ZnSe (wurtzite): thickness of a film with (10-10) faces required for a specified electron affinity

For ZnSe (wurtzite), the thickness of a film with (10-10) faces is varied until the electron affinity reaches 3.965 eV within 0.030 eV. All runs use PBEsol in VASP. Only the settings 3.4, 6.9, 10.3 and 13.8 Å are supported for runs.

Starting at 3.4 Å, the run returns 3.426 eV.

With the first run at an end of the range and its value too low, only one direction is left to explore. The workflow continues with 10.3 Å: 3.949 eV.

With this result inside the tolerance, the workflow finishes after two runs.